Pressure and the density of CdS (wurtzite)

This search looked for the pressure that brought the density of CdS (wurtzite) to 5.09 g/cm³, within 0.02 g/cm³, using PBEsol calculations in GPAW. No runs were possible at settings other than 0, 1.5, 3, 4.5 and 6 GPa.

The first calculation was done at 0 GPa and gave 4.87 g/cm³. The last value was too low. The next setting, 3 GPa, was taken from the side indicated by the fact that pressure raises the density, and the run gave 5.09 g/cm³. That value was close enough to 5.09 g/cm³, and the search stopped there, having taken two runs.